## Finding the thickness of a film with (11-20) faces that gives Zn2Cd2TeS3 (P3m1) a wanted minimum direct gap

Our aim is to tune the thickness of a film with (11-20) faces until the minimum direct gap of Zn2Cd2TeS3 (P3m1) equals 1.91 eV within 0.08 eV, with every step computed using PBEsol+D3 in GPAW. Before these calculations, the crystal structures had been relaxed with a different method, namely PBEsol. For this question we are restricted to runs at 4, 6.1, 8.1 and 10.1 Å.

We begin at 4 Å, where the calculation yields 2.82 eV.

The first run already used a setting at one end of the available range, and its value came out too high. Only settings on one side of it are therefore left to try, so the search moves on to 6.1 Å, which gives 1.89 eV.

Since this is within the tolerance, no further runs are needed, and the search ends after two runs.